## Screening crystals of space group Pmc2_1 for a wanted value of the formation energy

Out of 12 crystals of space group Pmc2_1 we seek one whose formation energy is −0.52 eV/atom to within 0.10 eV/atom, computing the formation energy for one candidate at a time with PBE in VASP 6.6.1.

The mean nearest-neighbour distance of each candidate is known from earlier calculations and is listed in the table below.

```
candidate	mean nearest-neighbour distance (Å)
Ni3PdSi4	2.3189
NbWO5	1.8520
La2Te2BrCl	3.1434
VGaO4	1.8709
AlNi2As	2.3648
YNbO4	2.0432
MgCdSn2O6	2.0992
MgHf2ZnO6	2.0451
TaGaO4	1.9536
TiVO4	1.8253
NbGaO4	1.9428
CoPdSi2	2.3211
```

A guide for the search comes from earlier results for crystals of space group Pmc2_1. Within this group, a larger mean nearest-neighbour distance mostly goes with a higher formation energy.

1. AlNi2As is calculated first, and its formation energy is −0.40 eV/atom.
2. Because the last result exceeds the target, Ni3PdSi4 is taken next for its smaller mean nearest-neighbour distance of 2.3189 Å. Its result is −0.49 eV/atom.

The deviation is within the tolerance. The crystal sought has therefore been found after two runs.